## Strain along [010] under uniaxial stress as a means of setting the density of states near the Fermi level of Ti3MoCN (Imm2)

The aim is to find the strain along [010] under uniaxial stress at which Ti3MoCN (Imm2) has a density of states near the Fermi level of 0.470 states/eV per atom, to within 0.003 states/eV per atom. Calculations were carried out with AM05 in VASP. The geometries were taken from an earlier relaxation performed with r2SCAN. The available settings are limited to -3, -1.5, 0, +1.5 and +3 %.

The search begins at 0 %, where the result is 0.491 states/eV per atom.

As the value exceeds the target and the direction is not yet known, the next run is placed at -3 %. It gives 0.582 states/eV per atom.

Reversing direction to +1.5 % gives 0.468 states/eV per atom, as the previous step had led away from the target.

The value 0.468 states/eV per atom obtained at +1.5 % satisfies the target, so no further runs are required.